The question is which of 15 crystals that contain selenium has a mean nearest-neighbour distance of 2.48 Å, within 0.03 Å. The mean nearest-neighbour distance is calculated one candidate at a time with PBEsol in VASP. The table below lists the mean atomic mass of each candidate, which is already known.

| candidate | mean atomic mass (u) |
|---|---|
| MgZn3Se4 (Cm) | 67 |
| Na4Ag4Te2SeS (I4mm) | 74 |
| Si2GeSnSe8 (P2) | 73 |
| MgSe2O5 (C2/c) | 33 |
| YNbSe4 (P-4m2) | 83 |
| In4TeSeO4 (Cmmm) | 73 |
| LiFeSe2 (R-3m) | 55 |
| ZnBeSe2 (I-42d) | 58 |
| ZnSe3C (R-3c) | 63 |
| Mg2ZnCdSe4 (P3m1) | 68 |
| Cd4HgTe4Se (P1) | 124 |
| SnAs2Se4 (I-4m2) | 83 |
| Zn2BeHgTe2Se2 (Pmm2) | 94 |
| Hf5Se4 (I4/m) | 134 |
| V2CuSe4 (spinel) | 69 |

Earlier results indicate a rule for crystals that contain selenium. Those with a higher mean atomic mass mostly show a larger mean nearest-neighbour distance. The search relies on this rule.

The search begins with Mg2ZnCdSe4, which gives a mean nearest-neighbour distance of 2.53 Å. The result exceeds the target. So we choose ZnSe3C, whose mean atomic mass is lower at 63 u. Its result is 2.01 Å. This is too low. A crystal with a higher mean atomic mass is next: MgZn3Se4, with 67 u. It gives 2.46 Å. This crystal fulfils the target of 2.48 Å. The search is complete.